Which of 15 crystals of space group P3m1 has a Young's modulus of 160.11 GPa, to within 8.00 GPa? We calculate the Young's modulus with PBEsol in CP2K, one candidate at a time. The following table collects the mean nearest-neighbour distance of the candidates, as found in earlier calculations.

| candidate | mean nearest-neighbour distance (Å) |
|---|---|
| TaSi2B | 2.292 |
| SrAlGeH | 2.140 |
| Cd2TeSe | 2.714 |
| SiPb3 | 2.806 |
| ZnSiN2 | 1.784 |
| AlInSbP | 2.575 |
| SiGe | 2.401 |
| SrAlSiH | 2.126 |
| ScInO3 | 2.122 |
| SrAlSnH | 2.210 |
| AlAgTe2 | 2.753 |
| Cd3TeSeS | 2.632 |
| ZnSnN2 | 2.059 |
| Zn4TeSeS2 | 2.395 |
| RuWN2 | 2.010 |

The choice is guided by what earlier results show for crystals of space group P3m1, namely that a larger mean nearest-neighbour distance mostly comes with a lower Young's modulus.

1. We start with SrAlSnH, whose Young's modulus comes out as 76.30 GPa.
2. To bring the value up, we pick RuWN2, whose mean nearest-neighbour distance of 2.010 Å is smaller. This yields 238.60 GPa.
3. A linear estimate based on the last two results suggests a mean nearest-neighbour distance of about 2.107 Å. We therefore calculate ScInO3, whose mean nearest-neighbour distance of 2.122 Å is the nearest remaining, and find 107.91 GPa.
4. From a straight line through the last two results, the target should lie at a mean nearest-neighbour distance of about 2.077 Å. Among the remaining crystals, ZnSnN2 is closest with 2.059 Å. Its result is 155.19 GPa.

That matches 160.11 GPa within the tolerance, so this crystal is the one sought, found after four runs.